Search among 15 crystals that contain phosphorus for a band gap of 1.2 eV (tolerance 0.2 eV). Each candidate run separately, TPSS in VASP. Input structures: relaxed with r2SCAN.

Mean atomic mass of each candidate, already known:

```json
[
  {"candidate": "Sr2Ti2P2OF2 (I4/mmm)", "mean atomic mass (u)": 43.0},
  {"candidate": "WP2 (C2/m)", "mean atomic mass (u)": 81.9},
  {"candidate": "ZnCdGe2P4 (I-4)", "mean atomic mass (u)": 55.9},
  {"candidate": "TaPO5 (C2/c)", "mean atomic mass (u)": 41.7},
  {"candidate": "AlIn6As5P2 (Cm)", "mean atomic mass (u)": 82.3},
  {"candidate": "WMoAsP3 (Cm)", "mean atomic mass (u)": 74.6},
  {"candidate": "Mo3P (I-42m)", "mean atomic mass (u)": 79.7},
  {"candidate": "Ga5As4P (R3m)", "mean atomic mass (u)": 67.9},
  {"candidate": "BiP3Te4Se2 (Imm2)", "mean atomic mass (u)": 97.0},
  {"candidate": "AlPO4 (C222_1)", "mean atomic mass (u)": 20.3},
  {"candidate": "InP (rock salt)", "mean atomic mass (u)": 72.9},
  {"candidate": "Y2ZnP2Br2 (R3m)", "mean atomic mass (u)": 66.4},
  {"candidate": "KNiPS4 (P4_2/mnm)", "mean atomic mass (u)": 36.7},
  {"candidate": "Ga3InP4 (Pm-3m)", "mean atomic mass (u)": 56.0},
  {"candidate": "AlGa5As2P4 (Cm)", "mean atomic mass (u)": 54.1}
]
```

Guide for the search: in earlier results for crystals that contain phosphorus, band gap mostly falls as mean atomic mass rises, a higher mean atomic mass going with a smaller band gap.

1. Began with InP, which gives 0.0 eV.
2. This is too low, so the next candidate has a lower mean atomic mass: Ga3InP4, with 56.0 u. It gives 0.0 eV.
3. Below target, so lower mean atomic mass next: TaPO5, mean atomic mass 41.7 u, gives 3.8 eV.
4. From the last two results, linearly, target at mean atomic mass ≈ 51.5 u. AlGa5As2P4 comes closest with 54.1 u and gives 1.5 eV.
5. A line through the last two points gives mean atomic mass near 55.7 u. ZnCdGe2P4, at 55.9 u, is nearest. Result 1.2 eV.

Result for ZnCdGe2P4: 1.2 eV. Within tolerance. Search ends.